The search concerns which of 11 crystals of four elements has a band gap of 4.33 eV to within 0.10 eV. Candidates are evaluated one by one using M05-2X in VASP. All calculations were carried out on structures previously relaxed with PBEsol.

The following table gives the mean atomic mass of each candidate, which is known in advance.

| candidate | mean atomic mass (u) |
|---|---|
| LaCN2F (Cmcm) | 40 |
| ScCN2F (Cmcm) | 21 |
| MgGaInTe4 (I-4) | 103 |
| Cs2AgBiCl6 (Fm-3m) | 80 |
| MnGaInTe4 (I-4) | 107 |
| BiCN2F (Cmcm) | 54 |
| Cs2InAgCl6 (Fm-3m) | 70 |
| CaGaInTe4 (I-4) | 105 |
| GaInHgTe4 (I-4) | 128 |
| Cs2AgSbCl6 (Fm-3m) | 71 |
| GdCN2F (Cmcm) | 43 |

Earlier results for crystals of four elements show that a higher mean atomic mass mostly goes with a smaller band gap, and this trend is used to guide the choice of candidates.

The first candidate, GdCN2F, yields a band gap of 6.66 eV.

A higher mean atomic mass is sought next because the value is too high, and MnGaInTe4, with a mean atomic mass of 107 u, gives 3.69 eV.

The target is estimated at a mean atomic mass of about 93 u by a straight line through the last two points, and MgGaInTe4, with 103 u, is the closest remaining choice. It gives 4.28 eV.

This result is within the tolerance, so this crystal was identified as the one sought.